For ZrHfZn2 (P4mm), we look for the share of Hf replaced by Nb at which the density comes to 7.450 g/cm³, allowing a deviation of 0.070 g/cm³. Each run uses SevenNet-0 in SevenNet. Calculations are available only at the following settings: 0, 33.3, 66.7 and 100 %.

At 66.7 %, the first result is 7.862 g/cm³. The value is too high, but one result does not show the direction. A second run at 33.3 % gives 8.367 g/cm³.

Fitting a straight line to the last two results puts the target at roughly 94 %. Running at 100 %, the nearest setting, gives 7.404 g/cm³. That value lies close enough to the target of 7.450 g/cm³, and the search stops after three runs.